### Minimum direct gap among crystals that contain tin

Among 10 crystals that contain tin, one is sought whose minimum direct gap equals 5.2 eV to within 0.1 eV. Candidates are calculated in turn with HSEsol, using the unnamed plane-wave code. Before these calculations, the structures were relaxed with a different method, r2SCAN.

The following table gives the mean atomic mass of every candidate, which is available beforehand:

| candidate | mean atomic mass (u) |
|---|---|
| Sn4TeSe2S5 (Cm) | 76.7 |
| Si3Sn9O16 (C222) | 50.3 |
| Zn4SiSnO8 (F-43m) | 38.3 |
| Ti3SnPb2O9 (P-3m1) | 54.7 |
| LiInSnO4 (Pmc2_1) | 43.5 |
| LiTiSnBiO6 (R3) | 47.8 |
| SrAl2SnO6 (I-42m) | 35.6 |
| ZnSnP2 (P-4m2) | 61.5 |
| Si2SnO6 (C222) | 30.1 |
| NaInSnO4 (Pmc2_1) | 45.8 |

Among crystals that contain tin, a higher mean atomic mass has generally gone together with a smaller minimum direct gap in earlier results, and the search makes use of this.

The first calculation concerns LiInSnO4, and the result is 3.6 eV. The value lies below the target. The search therefore turns to Si2SnO6, whose mean atomic mass of 30.1 u is lower, and obtains 5.2 eV. This value agrees with the target of 5.2 eV within the tolerance, so this crystal is the one sought.